The biaxial strain in the (111) plane at which Rb2AgSbCl6 (Fm-3m) reaches the target strain normal to the plane

At which biaxial strain in the (111) plane does the strain normal to the plane of Rb2AgSbCl6 (Fm-3m) reach 1.456 %, within 0.300 %? Calculations with PBEsol in GPAW are used to find out. Results can be obtained at -2.4, -1.2, +1.2 and +2.4 %, but not at intermediate settings.

The first run, at -2.4 %, gives 3.229 %. It is established that a crystal that is stretched in a plane usually gets thinner across it. With the value so far too high, the search continues at +1.2 %. The result is -1.544 %. By a linear estimate from the two most recent runs, the target lies at about -1.1 %. At -1.2 %, the nearest available setting, the result is 1.598 %. With the target at 1.456 %, the result falls within the tolerance. The search therefore stops.